Finding the biaxial strain in the (001) plane that gives KNa2Sb (Heusler) a chosen in-plane stress

For KNa2Sb (Heusler), the question is at which biaxial strain in the (001) plane the in-plane stress reaches 0.23 GPa, within 0.06 GPa. Calculations with PBEsol in VASP answer it one run at a time. It helps to keep in mind that the calculations cover just -1.6, -0.8, +0.8 and +1.6 %, and nothing beyond these settings.

The search opens at -1.6 %, with a result of -0.59 GPa.

The value so far is too low. Since more stretching needs more tensile stress, the next setting to try is -0.8 %, on the side this points to. It gives -0.29 GPa.

A straight line through the last two runs reaches the target at about +0.59 %. The nearest available setting is +0.8 %, which gives 0.27 GPa.

That result lies within the tolerance, and the search ends here, after three runs.